Finding the strain along [1-100] under uniaxial stress at which Ge3N4 (P6_3/m) reaches a given minimum direct gap

At which strain along [1-100] under uniaxial stress does the minimum direct gap of Ge3N4 (P6_3/m) reach 1.980 eV, within 0.010 eV? Calculations with PBEsol in VASP 6.6.1 answer this. The calculations are limited to 0, +1.2, +2.4 and +3.6 %.

Starting at 0 %, we obtain 2.133 eV. With the first run at an extreme setting and its value too high, the search can only continue to one side. +1.2 % gives 2.063 eV. A straight line through the last two runs reaches the target near +2.6 %. The nearest available setting, +2.4 %, gives 1.975 eV. That matches 1.980 eV within tolerance, so the search stops here, after three runs.